# Finding a crystal with a set bulk modulus among crystals of four elements

We searched 9 crystals of four elements for one with a bulk modulus of 88.63 GPa (within 5.00 GPa). Candidates were calculated one after another with MACE-MPA-0 in MACE 0.3.16.

Values of volume per atom for all candidates were available from earlier calculations:

| candidate | structure | volume per atom (Å³) |
|---|---|---|
| YTaGe2O8 | I-4m2 | 12.30 |
| MgInAu2Sn | P-6m2 | 23.42 |
| YZnAlPd | F-43m | 18.42 |
| Ti2GeSnO6 | P4/mmm | 12.02 |
| Ba2ZrTiSe6 | Fm-3m | 27.63 |
| Mg4CdPdAs4 | Pm | 21.07 |
| GaCd4AgO6 | P2/m | 13.12 |
| LuTaPb2O6 | R3 | 15.56 |
| NaLiIn2O2 | P4/mmm | 15.39 |

Among crystals of four elements, a larger volume per atom had mostly gone with a lower bulk modulus in earlier results, and we chose candidates accordingly.

The search began with NaLiIn2O2. Its bulk modulus was 68.92 GPa.

This was too low, so a crystal with a smaller volume per atom came next: GaCd4AgO6, whose volume per atom is 13.12 Å³. It gave 93.55 GPa.

It was within the tolerance, so this crystal was the one sought and the search stopped.